**Finding the pressure that gives SiSnPb2Sb4 (I-4) the desired density**

The search described below seeks the pressure at which SiSnPb2Sb4 (I-4) has a density of 7.5 g/cm³, within 0.1 g/cm³, with every run done with optB88-vdW in SIESTA. Runs are available at 0, 1.5, 3 and 4.5 GPa and at no other settings, which means the setting in question can only be one of these.

Starting at 0 GPa, the calculation gives 7.3 g/cm³. It is known that pressure raises the density. With the current value too low, this pointed the search toward 1.5 GPa, and the run there gave 7.5 g/cm³. This satisfies the tolerance, and the search is complete.